The share of Si replaced by Sn is sought at which Si3Ge3N8 (Pm) has a density of 5.3 g/cm³ (tolerance 0.1 g/cm³). Runs are done with PBEsol in the unnamed code. The available settings are limited to 0, 33.3, 66.7 and 100 %, and no runs are possible in between.

Run 1 at 0 %: 4.3 g/cm³. With 33.3 %, the next run gives 4.9 g/cm³. This follows from the first run, which used the outermost setting and returned a value that was too low, so only one side of the range was left to search.

Fitting a straight line to the last two results puts the target near 55 %. A run at 66.7 %, the nearest available setting, yields 5.3 g/cm³. This is within tolerance of the target, and the search ends.